The aim is to determine the biaxial strain in the (001) plane at which the strain normal to the plane of ZrHfNb2N4 (Pmm2) reaches 0.959 % to within 0.100 %. The question is addressed through calculations with PET-OMat-S in UPET 0.3.1. Runs were possible at -2, -1, +1 and +2 % only, and the discussion below is confined to these settings.

As a starting point, the calculation at −2 % gives 1.375 %. At +1 %, the calculation gives −0.662 %. This setting was selected because the preceding value was too high and because a crystal that is stretched in a plane usually gets thinner across it. Linear estimation from the two latest runs suggests a setting of about −1.4 %. The nearest available choice, −1 %, is calculated next and yields 0.685 %. A linear interpolation between the results for −2 % and −1 % suggests that the target of 0.959 % would be reached at approximately −1.4 %. These two settings are neighbours, however, and neither yields a result within the tolerance, so the search ends without a match. The closer of them is −1 %, with 0.685 %.